Which of the films that contain cadmium has the wanted maximum atomic spin moment

Among 13 films that contain cadmium, we search for a maximum atomic spin moment of 3.595 μB, with a tolerance of 0.200 μB. The maximum atomic spin moment is calculated for one candidate after another, with PBEsol in VASP. The table below lists the mean nearest-neighbour distance of each candidate. These values come from earlier calculations.

| candidate | crystal structure | film | mean nearest-neighbour distance (Å) |
|---|---|---|---|
| CdCoF4(010) | Cmmm | 3.5 Å | 2.07 |
| MnAlCdCu(110) | P4mm | 8.0 Å | 2.56 |
| La2MnGa3Cd3(111) | – | 10 Å, Cd at the surface | 2.70 |
| CrCdSe2(11-20) | R3m | 4.2 Å | 2.48 |
| Mn2CdO3(001) | – | 7 Å, Mn at the surface | 2.20 |
| EuCd2Sb2(10-11) | – | 7 Å, Eu at the surface | 2.94 |
| Cd3Ni2O5(110) | – | 9 Å, Ni at the surface | 1.99 |
| Mn3Cd2S5(001) | – | 12 Å, Cd at the surface | 2.46 |
| CdCu2O3(001) | – | 7 Å, Cu at the surface | 2.13 |
| Cd3Fe2O5(001) | – | 12 Å, Fe at the surface | 2.18 |
| CdCoIrSi(110) | P4mm | 8.0 Å | 2.44 |
| Na2CdFeAs2(001) | P-4m2 | 14.4 Å | 2.77 |
| Cd3Cu2O5(110) | – | 9 Å, Cu at the surface | 2.01 |

I used a trend from earlier results for films that contain cadmium. In these, a larger mean nearest-neighbour distance mostly comes with a larger maximum atomic spin moment.

The first candidate is CdCoF4(010). Its maximum atomic spin moment comes out as 2.722 μB. That value is too low. We move to a larger mean nearest-neighbour distance and take Mn2CdO3(001), whose mean nearest-neighbour distance is 2.20 Å. The result is 4.482 μB. From the last two results, a straight line suggests a mean nearest-neighbour distance near 2.13 Å. We take CdCu2O3(001), whose mean nearest-neighbour distance is 2.13 Å. The result is 0.315 μB. The last two results give a linear estimate of about 2.19 Å for the mean nearest-neighbour distance. Among those left, Cd3Fe2O5(001) is nearest, at 2.18 Å. It gives 3.636 μB. This is within the tolerance. So this crystal is the one, found after four runs.